The task is to find the pressure at which the band gap of HfSe2 (CdI2 type) reaches 0.668 eV, within 0.030 eV. This is answered by calculations with r2SCAN+D3(BJ) in the unnamed plane-wave code. The settings for which runs can be made are limited to 0, 1, 2, 3 and 4 GPa. Values between or beyond these cannot be calculated.

A first run is made at 0 GPa. It gives 0.812 eV. The first run, at the extreme setting, gave a value that was too high, which leaves only one direction open. The run at 1 GPa comes next and yields 0.657 eV. This lies within the tolerance of the target value, and no further runs are needed. An interpolation between the runs places the exact value of 0.668 eV at about 0.93 GPa.